Our target is a mean nearest-neighbour distance of 2.483 Å for MgZnPI (P3m1), within 0.001 Å. We vary the biaxial strain in the (0001) plane and calculate each setting with PET-OMat-S in UPET. We treat the settings as a discrete list: -0.8, 0, +0.8 and +1.6 %. A run at any value outside this list is not possible.

A first calculation at 0 % gives 2.475 Å. The last value is too low, and stretching a crystal usually moves its atoms apart. So we step to +0.8 %, where the calculation returns 2.483 Å. With this value inside the tolerance, the search is complete after two runs.